Using SG4 in VASP, we look through 13 crystals of two elements one by one for a transverse speed of sound of 3.3 km/s, within 0.2 km/s.

The volume per atom of each candidate is already known from earlier calculations and is listed below.

| candidate | volume per atom (Å³) |
|---|---|
| SnO2 (Pbca) | 12.76 |
| W3Mo (Fm-3m) | 15.66 |
| ReO3 (ReO3 type) | 13.37 |
| InSb (zinc blende) | 34.56 |
| Mg2C (antifluorite) | 13.26 |
| TeO3 (R-3c) | 11.69 |
| HgS (zinc blende) | 25.50 |
| SnO2 (rutile) | 12.21 |
| WMo3 (Fm-3m) | 15.46 |
| SnO2 (I4_1/amd) | 13.79 |
| InAs (zinc blende) | 28.15 |
| Be2C (antifluorite) | 6.66 |
| HgSe (zinc blende) | 29.01 |

In earlier work on crystals of two elements, the transverse speed of sound has generally been lower where the volume per atom is larger, so we pick candidates with that in mind.

We start with ReO3, which gives 4.2 km/s. Since the value is too high, a crystal with a larger volume per atom comes next. That is W3Mo, at 15.66 Å³, and it yields 3.0 km/s. From a straight line through the last two results, the volume per atom we want is about 15.09 Å³. The nearest remaining candidate is WMo3 (15.46 Å³), giving 3.3 km/s. This is the crystal in question, found after three runs.